Among 14 crystals of three elements, we seek one whose effective electron mass equals 0.06 mₑ within 0.01 mₑ. The effective electron mass is computed with WC in ABINIT 10.8.3, for a single candidate per run. The calculations used structures that had first been relaxed with PBEsol. Previous calculations provide the band gap of all candidates, and we summarise them in the table that follows.

```
candidate                   band gap (eV)
ZnCdTe2 (P-4m2)                      0.80
MgSiN2 (I-42d)                       3.40
YAlO3 (P3m1)                         2.86
AlInO3 (R3m)                         2.16
Mg3SbH3 (Pm-3m)                      1.39
Al3Sb2As (P3m1)                      0.36
AlBP2 (P3m1)                         0.30
ZnCdSe2 (P-4m2)                      0.68
Mg3PH3 (Pm-3m)                       2.25
Al4AsP3 (P3m1)                       1.56
CsSrI3 (Cm)                          3.74
CsPbBr3 (cubic perovskite)           1.44
LuYO3 (P3m1)                         4.18
Zr2SN2 (P-3m1)                       0.54
```

Among crystals of three elements, a larger band gap mostly goes with a larger effective electron mass, as earlier results show. We use this to choose which candidate to calculate.

1. The first calculation, for AlInO3, gives 0.26 mₑ.
2. The value exceeds the target. A candidate with a smaller band gap is ZnCdTe2 (0.80 eV), and its result is 0.07 mₑ.

ZnCdTe2 meets the target of 0.06 mₑ with 0.07 mₑ. The search took two runs.